Which of the crystals of space group C2/m meets a target formation energy

Which of 13 crystals of space group C2/m has a formation energy of -0.922 eV/atom, within 0.080 eV/atom? The formation energy is calculated with r2SCAN in the unnamed plane-wave code, one candidate at a time. The mean atomic mass of each candidate is already known and is listed below.

```
candidate    mean atomic mass (u)
Sr2Nb2O7                    43.00
ScGa4In3O12                 43.01
ZnAlIr4B4                   90.45
GaInCu2O4                   46.95
W2S3O3                      63.98
TaPt5                      192.73
TaPd5                      118.84
Mg2SiGeO6                   24.53
Sc4AlN5                     27.68
Y2AlN3                      41.14
Cs2CuAgO2                   78.21
Sn3Se2S                     91.02
Na2Cu4S3                    44.04
```

For crystals of space group C2/m, earlier data suggest the mean atomic mass and the formation energy mostly rise together: a higher mean atomic mass usually means a higher formation energy. This steers the search.

The first candidate is Sc4AlN5, with a formation energy of -1.973 eV/atom. The result is below the target. Moving to a higher mean atomic mass, we try Cs2CuAgO2 (78.21 u), which gives -0.961 eV/atom. This crystal fits the target, and the search ends here.